**Target effective hole mass in crystals that contain boron**

Which of 8 crystals that contain boron has an effective hole mass of 0.310 mₑ within 0.040 mₑ? Candidates calculated in turn with GLLB-SC using GPAW 26.7.0. Crystal structures were relaxed with PBEsol before these calculations. From earlier calculations, minimum direct gap is already available for each candidate:

| candidate | structure | minimum direct gap (eV) |
|---|---|---|
| B3P2N | Imm2 | 1.4 |
| B6PN5 | R3 | 5.8 |
| RbBe2BO3F2 | R32 | 11.0 |
| BAs | zinc blende | 3.9 |
| CuBS2 | I-42d | 3.1 |
| GaBP2 | P-4m2 | 1.1 |
| B3BiSbAs | P3m1 | 0.6 |
| Al2InBN4 | P-42m | 3.4 |

Among crystals that contain boron, those with a larger minimum direct gap have mostly had a larger effective hole mass in earlier results, so the search uses minimum direct gap as a guide.

Run 1, CuBS2: effective hole mass 0.577 mₑ. Too high, so the search moves to a smaller minimum direct gap. B3P2N, with 1.4 eV, gives 0.294 mₑ. This crystal fits. No further candidates checked.